### Strain normal to the plane of ScInN2 (P-4m2) versus biaxial strain in the (001) plane: search for a target value

Runs with PET-MAD-S 1.6 in UPET determine at which biaxial strain in the (001) plane the strain normal to the plane of ScInN2 (P-4m2) comes to 0.69 %, within 0.10 %. Calculations are available only at -1, -0.5, +0.5 and +1 %.

At +0.5 %, the first run yields -0.70 %. The value so far is too low. Since a crystal that is stretched in a plane usually gets thinner across it, the next setting is -1 %, which gives 1.35 %. A straight line through the two latest results meets the target near -0.52 %, so -0.5 % is run next. It gives 0.68 %. This satisfies the target within tolerance, and the search ends.